Here is the question. Which of these 12 crystals that contain sodium has a density of 5.005 g/cm³, within 0.400 g/cm³? We calculate the density one candidate at a time, with PW91 in VASP.

We do know the mean atomic mass of every candidate. The table lists it:

\begin{tabular}{lrr}
\hline
candidate & structure & mean atomic mass (u) \\
\hline
Na2MnZnO4 & P-6m2 & 28.79 \\
NaAlPt3 & P6/mmm & 127.04 \\
NaBr & rock salt & 51.45 \\
NaF & rock salt & 20.99 \\
Na3AuO & Pm-3m & 56.39 \\
NaAlGe & P4/nmm & 40.87 \\
NaPt3B & P6/mmm & 123.81 \\
NaLiC2 & Imm2 & 13.49 \\
Na2S & antifluorite & 26.01 \\
NaBi & P4/mmm & 115.98 \\
Na2NbZnO4 & P-6m2 & 33.53 \\
Na2TaZnO4 & P-6m2 & 44.54 \\
\hline
\end{tabular}

Here is a rule of thumb for crystals that contain sodium. When the mean atomic mass is higher, the density is mostly higher, too. Earlier results support this, and we use it to choose.

First up is NaF, which gives 2.699 g/cm³. Too low. We move to Na2TaZnO4, whose mean atomic mass is higher at 44.54 u. That gives 5.151 g/cm³. That does it. Na2TaZnO4 gives 5.151 g/cm³, which counts as 5.005 g/cm³. We needed two runs.